### Pressure as a means to set the lattice parameter a of PbS (rock salt)

This section finds the pressure at which PbS (rock salt) has a lattice parameter a of 5.753 Å, within 0.004 Å. The runs use LDA in Quantum ESPRESSO 7.5. The available runs are limited to 0, 1, 2 and 3 GPa.

Starting at 0 GPa, the value is 5.840 Å. The next run uses 1 GPa and gives 5.809 Å. This choice follows from the last result, which was too high, and from the fact that pressure usually shortens the lattice parameters.

A straight line through the last two runs reaches the target at about 2.8 GPa. The nearest setting available is 3 GPa. It gives 5.755 Å. With this, the target is reached. Three runs were needed in total.